The question addressed here is which of 10 crystals of three elements reaches an effective hole mass of 0.87 mₑ, with a tolerance of 0.08 mₑ. It is answered by calculating the effective hole mass with vdW-DF-cx in SIESTA, candidate by candidate. Relaxation of the crystal structures had been carried out beforehand with r2SCAN.

For each candidate, the band gap is available from earlier work and appears in the table below.

```
candidate,band gap (eV)
ScInN2 (Cm),1.42
SnSiO4 (P2),2.74
NaSbO2 (C2/c),1.37
Al2BN3 (P3m1),4.42
MgGe3O7 (C2),2.76
V2ZnO6 (C2/m),2.25
LiSbS3 (R3c),0.51
Ge3SnO7 (C2),1.41
Al5AsP4 (Imm2),1.37
ZnGe3O7 (C2),2.31
```

Previous results for crystals of three elements suggest that the effective hole mass is mostly larger when the band gap is larger, and the candidates are chosen accordingly. The initial calculation, for V2ZnO6, returns 1.24 mₑ. That is too high, so the next candidate has a smaller band gap: Ge3SnO7, at 1.41 eV. It gives 1.82 mₑ. For Ge3SnO7 the value moved in the wrong direction. This indicates that the band gap does not fully determine the result, and the search goes on. With the value too high, NaSbO2 is chosen next for its smaller band gap of 1.37 eV. The calculation returns 0.90 mₑ. The result is within the tolerance, and the search ends with this crystal.